Biaxial strain in the (001) plane needed for the target volume per atom of Ga2AsP (P-4m2)

Goal: the biaxial strain in the (001) plane at which the volume per atom of Ga2AsP (P-4m2) reaches 21.10 Å³, within 0.05 Å³. Calculations with PBEsol in VASP answer this. Calculations can be run at -2, -1, 0, +1 and +2 % and at no other settings.

We start at 0 % and obtain 21.33 Å³. The value so far is too high. Since stretching a crystal usually gives it more volume, the next run used -2 %, which gave 20.85 Å³. The last two runs, joined by a straight line, point to about -1.0 %. The nearest setting available is -1 %, which gives 21.09 Å³. The target, 21.10 Å³, is met within tolerance. Search complete.